A beginner's guide to choosing among point defects in crystals that contain silicon by defect formation energy

We want to find, among 11 point defects in crystals that contain silicon, a crystal with a defect formation energy of 7.0 eV, allowing 0.4 eV either way. The defect formation energy is calculated for one candidate after another with PET-OMat-S+D3(BJ) in UPET. The table below lists the outward shift of the neighbours of each candidate, taken from earlier calculations.

| candidate | crystal structure | defect | mean outward shift of neighbours (Å) |
|---|---|---|---|
| SiGeSn2O8 | P2/m | Si-on-Ge antisite, cell of 48 atoms | -0.086 |
| SiO2 | Ima2 | O vacancy (site 3 of 3), cell of 35 atoms | -0.317 |
| CrSiTe3 | – | Si-on-Cr antisite, sheet, cell of 30 atoms | 0.019 |
| SiGe5N8 | I-4 | N vacancy (next to 2 Ge and 1 Si), cell of 27 atoms | -0.035 |
| SiC | P6_3mc | C-on-Si antisite (site 1 of 3), cell of 48 atoms | -0.194 |
| Si2GeN4 | Pm | N vacancy (site 6 of 8), cell of 27 atoms | 0.000 |
| Si4SnC5 | R3m | C vacancy (site 2 of 5), cell of 39 atoms | -0.039 |
| SiGeO4 | Cc | Si-on-Ge antisite (site 1 of 2), cell of 24 atoms | -0.130 |
| Si7SnC8 | Pm | Si vacancy (site 5 of 7), cell of 31 atoms | 0.294 |
| Si5SnC6 | P3m1 | Si vacancy (site 3 of 5), cell of 47 atoms | 0.187 |
| ZnSiN2 | R3m | Zn vacancy, cell of 27 atoms | -0.050 |

Among point defects in crystals that contain silicon, earlier results show that the defect formation energy is mostly higher when the outward shift of the neighbours is larger. This guides our choice of candidate.

Our first calculation is for the C vacancy in Si4SnC5, with a result of -0.5 eV. We are below the target, so we go to the Si vacancy in Si5SnC6, whose outward shift of the neighbours of 0.187 Å is larger. This gives 7.1 eV. This lies within the tolerance, so the search ends with this crystal.